Which of 14 crystals with the rock-salt structure has a mean nearest-neighbour distance of 2.84 Å, within 0.05 Å? We compute the mean nearest-neighbour distance one candidate at a time with PBE in VASP 6.6.1. Each candidate with its known mean atomic mass:

```
candidate,mean atomic mass (u)
TbO,87.5
NbGe,82.8
SnAs,96.8
PrP,85.9
CsBr,106.4
TbP,95.0
VN,32.5
AlP,29.0
CdTe,120.0
GdN,85.6
AlN,20.5
AlAs,51.0
SiPb,117.6
ErBi,188.1
```

Earlier results show that, for crystals with the rock-salt structure, the mean nearest-neighbour distance is mostly larger when the mean atomic mass is higher. This guides which candidate comes next. Starting with NbGe, the mean nearest-neighbour distance comes out as 2.63 Å. Too low. Next is CsBr, with the higher mean atomic mass of 106.4 u, giving 3.70 Å. A straight line through the last two results puts the target at a mean atomic mass of about 87.4 u. Closest among those left is TbO (87.5 u), which gives 2.44 Å. By a straight line through the last two results, the target lies at a mean atomic mass of about 93.5 u. The closest remaining crystal, TbP (95.0 u), gives 2.85 Å. That matches 2.84 Å within tolerance, and this crystal is the one looked for, found after four runs.